Among 11 crystals with the spinel structure, which one has a formation energy of −1.93 eV/atom, within 0.07 eV/atom? I find out with LDA calculations in SIESTA, one crystal at a time. Before starting, I list the volume per atom of the candidates, which earlier calculations have already provided.

| candidate | volume per atom (Å³) |
|---|---|
| ZnNi2O4 | 9.41 |
| LiAu2F4 | 13.46 |
| LiAg2F4 | 13.04 |
| Co2CuS4 | 14.31 |
| CuRh2Te4 | 23.34 |
| CdAl2O4 | 10.30 |
| Co2NiS4 | 13.70 |
| ZnAl2S4 | 17.63 |
| CuRh2Se4 | 19.24 |
| CuRh2S4 | 16.28 |
| LiCu2F4 | 10.83 |

For crystals with the spinel structure, a larger volume per atom has mostly gone with a higher formation energy in earlier results, and this guides my choice. My first calculation is for LiAu2F4, which gives −1.27 eV/atom. Since the value is too high, I move to CdAl2O4, whose volume per atom is smaller at 10.30 Å³. The result is −2.96 eV/atom. I draw a straight line through the last two points and read off a volume per atom of about 12.23 Å³. Among those left, LiAg2F4 (13.04 Å³) is nearest, and I get −1.71 eV/atom. The result is above the target. I therefore choose LiCu2F4, with a smaller volume per atom of 10.83 Å³, and get −1.96 eV/atom. It matches the target of −1.93 eV/atom within the tolerance, so this is the crystal I was looking for.